The question was at which biaxial strain in the (001) plane the band gap of MgAlInO4 (Imma) comes to 3.57 eV, within 0.02 eV. We answered it with r2SCAN calculations in VASP 6.6.1. The accessible settings are restricted to -2.25, -1.5, -0.75 and 0 %.

The first run, at -2.25 %, gave 3.60 eV.

Starting at the limit of the range, the first run gave too high a value. The remaining settings all lie on one side of it. Of these, -0.75 % comes next. Its run gives 3.45 eV.

The runs at -2.25 % and -0.75 % enclose the target. The next run, at -1.5 %, gave 3.52 eV.

No available setting meets the tolerance. The results for -2.25 % and -1.5 %, two adjacent settings, lie on either side of 3.57 eV. The better of these is -2.25 %, giving 3.60 eV. Interpolating linearly between them, the target would be reached at about -1.97 %.